Tuning the band gap of Si5GeN8 (R-3m) through the pressure

To find the pressure at which Si5GeN8 (R-3m) attains a band gap of 2.324 eV, within 0.010 eV, we performed a series of GFN1-xTB calculations with tblite. Since runs are possible only at 0, 1.5, 3 and 6 GPa, the answer is restricted to these values.

The search started from 0 GPa, which gives a value of 2.123 eV. With the first run at the edge of the range giving too low a value, the search could continue in one direction only, and the run at 3 GPa then gave 2.221 eV.

From a linear estimate through the previous two runs, the target should lie at about 6.2 GPa. The closest setting that can be used is 6 GPa, and it gives 2.318 eV. This value lies within the tolerance, so the search was complete after three runs.